**Screening crystals of four elements for a target mean nearest-neighbour distance**

The search covers 12 crystals of four elements. Sought: a mean nearest-neighbour distance of 2.518 Å within 0.040 Å, calculated with PET-OMat-S in UPET, one candidate per run.

Candidates with their known mean atomic mass:

\begin{tabular}{lr}
\hline
candidate & mean atomic mass (u) \\
\hline
Ga3In2As4P (I-4m2) & 77 \\
NbAl2Ni4Mo (P4/mmm) & 60 \\
Rb2AgBiBr6 (Fm-3m) & 97 \\
TiNiPd2Ge2 (P-6m2) & 77 \\
TiTa2NbO8 (C2/m) & 53 \\
SnPb2TeSe2 (Imm2) & 136 \\
ZnCdHgSe3 (P3m1) & 103 \\
CaZn3Cd2O6 (P3m1) & 46 \\
Hg5TeSeS3 (R3m) & 131 \\
CaZrMn4Si4 (C2/m) & 46 \\
Mn2PtRuP2 (Pmn2\_1) & 78 \\
Mg4Cd4Se3S5 (R3m) & 59 \\
\hline
\end{tabular}

Guide for the search: in crystals of four elements, earlier results pair a higher mean atomic mass mostly with a larger mean nearest-neighbour distance. First candidate: TiTa2NbO8, with a mean nearest-neighbour distance of 2.031 Å. Since the value is below the target, Rb2AgBiBr6 follows, with its higher mean atomic mass of 97 u. It gives 3.078 Å. A lower mean atomic mass should lower the result. Candidate Mg4Cd4Se3S5 (59 u) gives 2.536 Å. This crystal meets the target within tolerance, found after three runs. End of search.